Using PBEsol in SIESTA, candidates from 12 crystals of space group Immm that contain oxygen are calculated one after another until one has a formation energy of -1.5168 eV/atom, within 0.0500 eV/atom.

Known volume per atom of the candidates, from earlier calculations, is listed below.

```
candidate,volume per atom (Å³)
W3SnO8,11.7
LuTa2AlO8,11.5
CuPb2O3,14.8
Mg3Zn2O5,9.5
Li2PdO2,10.4
Mg3Cd2O5,11.0
Na2NiO2,12.2
ZnPb2O3,15.3
FePb2O3,15.1
Mg2ZnO3,9.6
Li2CuO2,9.9
Na2CrO2,13.4
```

The choice is guided by earlier results for crystals of space group Immm that contain oxygen: where the volume per atom is larger, the formation energy is mostly higher as well.

The search starts with Mg3Cd2O5, which gives -2.2337 eV/atom.

That is too low, so a crystal with a larger volume per atom is next: Na2CrO2, at 13.4 Å³. It gives -1.4821 eV/atom.

With this result the search is complete: this crystal meets -1.5168 eV/atom.